## Which pressure gives Sr2HfSnO6 (P4/m) the minimum direct gap I want

The question here is which pressure gives Sr2HfSnO6 (P4/m) a minimum direct gap of 3.7 eV, within 0.1 eV. I calculated it with RPBE in VASP. Runs are possible at 0, 4, 8 and 12 GPa and at no other settings.

First run: 0 GPa, result 3.5 eV. The next run uses 8 GPa and gives 4.0 eV. I chose it because the first run, made at the extreme setting, gave a result that was too low, so only settings on one side were left. The linear estimate from the last two points is about 3.2 GPa. I ran the closest available setting, 4 GPa, and got 3.8 eV. This lies within the tolerance, which ends the search after three runs.